You wanted to know at which biaxial strain in the (001) plane Sc5InN6 (P2/m) has a mean nearest-neighbour distance of 2.249 Å, to within 0.001 Å. I ran r2SCAN in the unnamed code at several settings to find out. Runs are possible at 0, +0.8, +1.6 and +2.4 % and at no setting in between.

The first run, at 0 %, gave 2.240 Å. With the current value too low, and given that stretching a crystal usually moves its atoms apart, the sensible next step was +0.8 %. It produced 2.249 Å. With that, the target of 2.249 Å is met within the tolerance, and the search is done.